Which of the crystals of four elements has the mean nearest-neighbour distance we want?

Which of 12 crystals of four elements has a mean nearest-neighbour distance of 2.43 Å, within 0.02 Å? I calculate the mean nearest-neighbour distance with PBE+D3(BJ) in VASP, one candidate at a time. I list the known mean atomic mass for each candidate here.

```
candidate    structure  mean atomic mass (u)
TaWSeS3           P3m1                  90.0
ZrHfN2Cl2          R3m                  61.4
Zr2BrN2Cl         Pmm2                  54.3
ScSb3Te3Se3        R3m                 103.0
NbPtSe2S2         P2/m                  85.0
ZrHfNbTe6         P3m1                 125.4
GeSnSb4Se8          Cm                  93.6
ReMoTe2S2        P-6m2                 100.2
Cd3HgBr3Cl5         Cm                  79.6
ZrTaSnS6            Cm                  64.8
Hf2TaSe3S3        P3m1                  96.8
NbAlBr2N2           Pm                  51.3
```

For crystals of four elements, a higher mean atomic mass has mostly gone with a larger mean nearest-neighbour distance in earlier results, and this guides my choice. I begin the search with NbAlBr2N2 and obtain 2.19 Å. Too low. The next candidate should have a higher mean atomic mass, so I pick Cd3HgBr3Cl5 (79.6 u), which gives 2.70 Å. A straight line through the last two results puts the target at a mean atomic mass of about 64.6 u. Of the candidates left, ZrTaSnS6 comes nearest (64.8 u), and it gives 2.50 Å. From a linear estimate through the last two results, I expect the target near a mean atomic mass of 59.6 u. The closest remaining candidate is ZrHfN2Cl2, at 61.4 u. It yields 2.32 Å. At this point I have to report that the search found nothing. From the rule I followed and the results collected, the mean atomic mass of the wanted crystal should lie between 61.4 u and 64.8 u. No candidate still on my list has a mean atomic mass in that range. For comparison, the closest result was ZrTaSnS6's, 2.50 Å.